To find the pressure at which Ca2ZrSnO6 (Fm-3m) has a minimum direct gap of 6.39 eV (within 0.04 eV), I ran a series of PBE0@PBE calculations in GPAW. The geometries used here come from an earlier relaxation with PBEsol. Please keep in mind that only 0, 5, 10 and 20 GPa can be computed. Intermediate settings are not accessible.

At 0 GPa, the calculation gives 6.19 eV. With the first run at the end of the available range giving a value that is too low, all remaining settings lie on one side of it. Of these, 10 GPa is tried next and gives 6.62 eV. Drawing a straight line through the two most recent points puts the target near 4.7 GPa, so the next run is at 5 GPa, the closest setting available, and it yields 6.41 eV. The result is within the tolerance, which ends the search after three runs.